## Finding a crystal with a chosen longitudinal speed of sound among crystals that contain carbon

There are 15 crystals that contain carbon to choose from. We look for one with a longitudinal speed of sound of 8.053 km/s, within 0.200 km/s. The longitudinal speed of sound is calculated with LDA in GPAW 26.7.0, one candidate at a time. The table below lists the mean nearest-neighbour distance of each candidate from earlier calculations.

| candidate | mean nearest-neighbour distance (Å) |
|---|---|
| Sc3InC (Pm-3m) | 2.4095 |
| HfTaC2 (P-3m1) | 2.2692 |
| TaNbC2 (P-3m1) | 2.2420 |
| GeC (zinc blende) | 1.9671 |
| SiC (wurtzite) | 1.8752 |
| GeC (rock salt) | 2.1553 |
| HfTaC2 (P4/mmm) | 2.2388 |
| GeSiC2 (P-4m2) | 1.9058 |
| TiC (zinc blende) | 2.0123 |
| SnC (zinc blende) | 2.1577 |
| Ta3InC (Pm-3m) | 2.3116 |
| TaC (rock salt) | 2.2046 |
| TiTaC2 (P4/mmm) | 2.1676 |
| VC (rock salt) | 2.0451 |
| ZrVC2 (P4/mmm) | 2.1715 |

The choice is guided by earlier results for crystals that contain carbon. In those, the mean nearest-neighbour distance and the longitudinal speed of sound mostly move in opposite directions. A larger mean nearest-neighbour distance therefore points to a lower longitudinal speed of sound.

We start with VC. The result is 10.348 km/s.

The last result is too high. We therefore try HfTaC2 (P4/mmm), whose mean nearest-neighbour distance of 2.2388 Å is larger. This gives 6.638 km/s.

A linear estimate from the last two results points to a mean nearest-neighbour distance near 2.1649 Å. The closest remaining candidate is TiTaC2 (2.1676 Å). The result is 7.933 km/s.

The value agrees with 8.053 km/s within the tolerance. So this crystal is the one we wanted.